## Crystals that contain phosphorus: selection by maximum zone-centre phonon frequency without LO shift

Calculations with PBE in CP2K 2026.2, made for one candidate at a time, are used to identify which of 12 crystals that contain phosphorus has a maximum zone-centre phonon frequency without LO shift of 376.43 cm⁻¹, within 7.00 cm⁻¹.

Known from earlier calculations, the mean nearest-neighbour distance of the candidates is as follows.

```
candidate   structure  mean nearest-neighbour distance (Å)
Al2AsP           R-3m                               2.5708
HfP2           P6/mmm                               2.5514
Al2GaAsP2        Imm2                               2.4023
P2Te         P6_3/mmc                               2.3487
Al4P3N          P-43m                               2.1422
Al2Ga2Sb3P      P-4m2                               2.6036
TaNbP2           Imm2                               2.5382
PtP2             C2/c                               2.2737
ScPO4             I-4                               1.6174
TaP            I4_1md                               2.5300
AlGaSbP          Pmm2                               2.4961
PdP2             C2/c                               2.2736
```

Earlier results for crystals that contain phosphorus show that those with a larger mean nearest-neighbour distance mostly have a lower maximum zone-centre phonon frequency without LO shift, and this guides the choice. The first candidate is P2Te, with a calculated maximum zone-centre phonon frequency without LO shift of 468.04 cm⁻¹. Since the result exceeds the target, the next candidate is AlGaSbP, with a larger mean nearest-neighbour distance of 2.4961 Å. Its result is 377.69 cm⁻¹. That crystal meets the target of 376.43 cm⁻¹, and the search stops here.